# Lattice parameter a of TiSiC2 (Cm) versus pressure: search for a target value

We search for the pressure that brings the lattice parameter a of TiSiC2 (Cm) to 36.1935 Å, within 0.0200 Å, using PET-OMAD-S calculations in UPET 0.3.1. The available settings are limited to 0, 2, 4 and 6 GPa.

The run at 0 GPa comes first and gives 36.6012 Å. The result so far is too high. The search continues on the side indicated by the fact that pressure usually shortens the lattice parameters, with 2 GPa giving 36.4649 Å. Fitting a straight line to the last two runs puts the target near 6.0 GPa. At 6 GPa, the nearest available setting, the result is 36.2059 Å. The result is within tolerance, which ends the search after three runs.